At which pressure does the maximum zone-centre phonon frequency without LO shift of Ni3Sn4 (C2/m) reach 244.3 cm⁻¹, within 3.0 cm⁻¹? This is determined by calculations with r2SCAN in the unnamed code. No settings other than 0, 5, 10, 15 and 20 GPa were considered in the calculations.

The first run, at 20 GPa, gives 307.4 cm⁻¹.

The extreme setting used first gave too high a value. Consequently, only the settings on one side were left to be tried, and the run with 15 GPa followed, yielding 293.8 cm⁻¹.

The last two runs, joined by a straight line, place the target at about -3.2 GPa. At 0 GPa, the nearest setting available, 242.2 cm⁻¹ is obtained.

The deviation from the target is within the tolerance. The search was therefore closed.